Using SevenNet-0 in SevenNet, we seek the biaxial strain in the (0001) plane for which the density of NiRu (R-3m) comes to 10.319 g/cm³, allowing a tolerance of 0.020 g/cm³. Runs were possible at -1, 0, +1 and +2 % and at no other settings, which limits the question to these points.

Starting at 0 %, the calculation returns 10.550 g/cm³.

The value so far was too high. Because stretching a crystal usually lowers its density, the next run used +2 %, which gave 10.311 g/cm³. The value is therefore acceptable, and the search concludes after two runs in total.